Out of 8 crystals of space group Cm, we want the one with a minimum direct gap of 1.070 eV, within 0.100 eV. Calculations use HSE06 in VASP and treat one candidate at a time. Each crystal structure was first relaxed with PBEsol, and the calculations started from these geometries. The mean atomic mass is already known for every candidate and is listed below.

```
candidate    mean atomic mass (u)
AlGa5N6                     38.30
AlGa2AsP2                   50.55
Al4SbAs2P                   51.31
Au2HgSnSe3S                122.78
Bi4Te3S3                   131.49
ZnCd3Se2S2                  78.08
GaIn2As2P                   80.03
Cs4LiV2AgO8                 54.77
```

For crystals of space group Cm, earlier results suggest a simple rule: a higher mean atomic mass usually means a smaller minimum direct gap. We let this rule steer the search. For Cs4LiV2AgO8, the first crystal we calculate, the minimum direct gap is 4.737 eV. The value exceeds the target, so Au2HgSnSe3S, with a higher mean atomic mass of 122.78 u, comes next and gives 0.236 eV. As the value falls short of the target, the next candidate is chosen with a lower mean atomic mass. This is GaIn2As2P (80.03 u), which yields 1.000 eV. After three runs, GaIn2As2P gives 1.000 eV and meets the target, so we stop.